# Strain along [001] under uniaxial stress needed for a chosen volume per atom in Mg2Cd2Te3Se (Amm2)

The volume per atom of Mg2Cd2Te3Se (Amm2) should come to 33.199 Å³, give or take 0.010 Å³. We vary the strain along [001] under uniaxial stress and compute the volume per atom with PBE in GPAW 26.7.0. The available settings are -1, 0, +1 and +2 %. No other settings can be run.

Starting at +2 % yields 33.420 Å³. The value so far is too high. Since stretching a crystal usually gives it more volume, the next setting is 0 %. It gives 33.275 Å³. A straight line through the last two runs reaches the target near −1.0 %. The closest available setting is −1 %, which gives 33.199 Å³. That matches 33.199 Å³ within the tolerance, and the search is done.